To find which of 12 crystals of space group P-43m came to an elastic constant C11 of 262.5 GPa, within 20.0 GPa, candidates were calculated singly in UPET 0.3.1 with PET-OMAD-S. Values of volume per atom from earlier calculations were available for all candidates and are given below.

```
candidate   volume per atom (Å³)
Al3GaP4                   20.379
Cd4TeSe3                  29.603
InB3N4                     7.994
Na3VTe4                   52.748
SnC7                       7.954
BaLi3GaTe4                32.572
GaIn3P4                   24.019
GaIn3Sb4                  32.989
Mg4SnN4                   13.117
NbCu3Se4                  21.803
Ga4Sb3P                   26.166
GaIn3As4                  26.821
```

The choice of candidates followed earlier results for crystals of space group P-43m, in which a larger volume per atom mostly came with a lower elastic constant C11.

For the first candidate, Ga4Sb3P, the result was 81.3 GPa.

Too low. The search moved to a smaller volume per atom and chose Mg4SnN4, at 13.117 Å³, which gave 227.4 GPa.

From the last two results, a straight line gave a volume per atom of about 9.982 Å³ for the target. InB3N4, at 7.994 Å³, was the nearest remaining crystal and gave 439.9 GPa.

The search stopped at this point. Its guiding rule, applied to the results obtained so far, pointed to a volume per atom between 7.994 Å³ and 13.117 Å³. No untried candidate had a volume per atom in that interval. The nearest value found was 227.4 GPa, for Mg4SnN4.